Volume per atom of TaVC2 (R-3m) as a function of strain along [0001] under uniaxial stress

Which strain along [0001] under uniaxial stress brings the volume per atom of TaVC2 (R-3m) to 10.274 Å³, within 0.007 Å³? PET-OMat-S calculations in UPET are made at several settings to find out. Runs are available only at 0, +0.75, +1.5 and +2.25 %.

The run at +1.5 % comes first and gives 10.261 Å³.

It is known that stretching a crystal usually gives it more volume. The value so far being too low, +2.25 % was chosen next and gave 10.297 Å³.

The target of 10.274 Å³ falls between the results of the neighbouring settings +1.5 % and +2.25 %. No setting lies between them, and neither result is within the tolerance. +1.5 % gives the closest value, 10.261 Å³. Linear interpolation estimates the crossing at about +1.77 %.